### The maximum zone-centre phonon frequency without LO shift across crystals that contain zinc and the crystal closest to a target

Out of 13 crystals that contain zinc, we want the one with a maximum zone-centre phonon frequency without LO shift of 131.50 cm⁻¹, within 20.00 cm⁻¹. Candidates are calculated in turn with PBE, using the unnamed code.

Earlier calculations provide the mean nearest-neighbour distance for every candidate, listed in the following table.

```
candidate           mean nearest-neighbour distance (Å)
K4ZnBiAs (R3m)                                     3.05
ZnGaTlO4 (R3m)                                     2.02
ZrZnSeC (P3m1)                                     2.19
ZnTe (zinc blende)                                 2.68
ZnIn (WC type)                                     2.94
ZnSn5Se6 (R3)                                      2.71
ZnCd2HgSe4 (Cm)                                    2.59
MgZnTe2 (P3m1)                                     2.72
ZnSn2Te2Se (P3m1)                                  2.84
ZnNiSe2 (R-3m)                                     2.54
ZnSnPb4Te6 (P-3m1)                                 3.18
Zn5Te2S3 (R3m)                                     2.41
ZnGaCu2 (P4/mmm)                                   2.62
```

For crystals that contain zinc, earlier results point to a pattern: when the mean nearest-neighbour distance is larger, the maximum zone-centre phonon frequency without LO shift is mostly lower. We choose candidates with that in mind.

We start with ZnSn2Te2Se: 173.15 cm⁻¹. That is too high, so the next pick has a larger mean nearest-neighbour distance: ZnIn, at 2.94 Å. It gives 156.32 cm⁻¹. A linear estimate through the last two points suggests a mean nearest-neighbour distance near 3.09 Å. K4ZnBiAs, with 3.05 Å, is the nearest candidate left, and it gives 286.32 cm⁻¹. That run for K4ZnBiAs moved away from the target. Mean nearest-neighbour distance does not settle it by itself, and we carry on. Since that is too high, we choose ZnSnPb4Te6, with a larger mean nearest-neighbour distance of 3.18 Å, and obtain 125.49 cm⁻¹. The search stops with this crystal, since it is the one we were looking for.